### Matching a target shear modulus within a set of crystals of space group Pm that contain nitrogen

The goal is a shear modulus of 51.35 GPa, within 3.00 GPa, among 15 crystals of space group Pm that contain nitrogen. The candidates are calculated one by one with PET-MAD-S 1.6 in UPET 0.3.1.

Below is the formation energy of every candidate as obtained in earlier calculations.

| candidate | formation energy (eV/atom) |
|---|---|
| Al2GaInN4 | -0.9763 |
| Al2Ga4In2As5N3 | -0.3088 |
| Al2Ga4SbP2N3 | -0.3866 |
| Si5SnN8 | -0.9612 |
| YScAl4N6 | -1.4670 |
| YAl4Ga3N8 | -1.1990 |
| GaIn3As2N2 | -0.1520 |
| ScInN2 | -1.0730 |
| GaInAsN | -0.1116 |
| HfSiGe3SnN8 | -0.4571 |
| AlGa5As3PN2 | -0.2932 |
| Hf2TiCN2 | -1.7015 |
| ScAlGa2N4 | -1.1750 |
| Si3GeSn2N8 | -0.4767 |
| Al2Ga2PN3 | -0.8206 |

Since earlier results for crystals of space group Pm that contain nitrogen show that those with a higher formation energy mostly have a lower shear modulus, we let the formation energy guide which candidate comes next.

The search begins with Si5SnN8, at 95.11 GPa. That is too high, so a crystal with a higher formation energy is next: Al2Ga4In2As5N3, whose formation energy is -0.3088 eV/atom. It gives 46.04 GPa. The linear estimate from the last two results is a formation energy of about -0.3794 eV/atom, so we take Al2Ga4SbP2N3, whose formation energy of -0.3866 eV/atom is nearest among those left. It gives 51.71 GPa. This is the crystal we were looking for, so the search ends here, after three runs.